Here's a search through 9 crystals of space group P-43m for a density of 5.34 g/cm³ (tolerance 0.20 g/cm³). Each density is a PET-MAD-S 1.6 calculation in UPET, done one candidate at a time. The mean atomic mass is already known for every candidate:

```
candidate,mean atomic mass (u)
Al4AsP3,34
CdHg3Se4,129
Cu4SnN4,48
Si5C3,22
Ga4AsP3,56
Cd4TeS3,84
Ga4BiSb3,107
AlBi3N4,89
Si7Sn,39
```

Earlier results for crystals of space group P-43m show that a higher mean atomic mass mostly goes with a higher density, so that's a useful guide for picking the next candidate. The first candidate is AlBi3N4, and its density comes out at 8.31 g/cm³. That's too high, so next is a crystal with a lower mean atomic mass: Al4AsP3, at 34 u. It gives 2.71 g/cm³. From the last two results, a linear estimate gives a mean atomic mass of about 60 u. Of the remaining crystals, Ga4AsP3 is nearest with 56 u. Its result is 4.45 g/cm³. Too low. Moving to a higher mean atomic mass, the next candidate is Cd4TeS3 (84 u), which gives 5.06 g/cm³. After four runs, I have to report that the search came up empty. The results and the search rule both point to a mean atomic mass somewhere between 84 u and 89 u, and there's no untried candidate in that interval. Cd4TeS3's value of 5.06 g/cm³ was the nearest we got.